Goal of this search: a Fermi velocity of 5.00 ×10⁵ m/s for Nb2VRe (P2/m), with a tolerance of 0.01 ×10⁵ m/s. The setting varied is strain along [010] under uniaxial stress. Calculations use PBEsol in Quantum ESPRESSO. We may pick from -1, 0, +1 and +2 %. No other setting can be run.

First try: 0 %. This gives 5.10 ×10⁵ m/s. Above target. To learn which way to move, a second run is made at -1 %. It gives 5.17 ×10⁵ m/s. Next comes a linear estimate. The last two runs point to about +1.4 %. At +1 %, the closest setting, the result is 5.00 ×10⁵ m/s. Close enough. The target of 5.00 ×10⁵ m/s is reached, and the search ends after three runs.